We want to find the biaxial strain in the (001) plane at which GeO2 (rutile) has an in-plane stress of −1.9 GPa, within 0.4 GPa. The runs are done with PET-OMAD-S, using UPET 0.3.1. The calculations are limited to a fixed set of settings, namely -1, -0.5, +0.5 and +1 %, and no values in between are available.

The first calculation is done at −1 %. It gives −3.9 GPa.

The value so far is too low. Since more stretching needs more tensile stress, the next setting should lie on the side this indicates, and so we take −0.5 %, which gives −1.9 GPa. That meets the tolerance, and we can stop after two runs.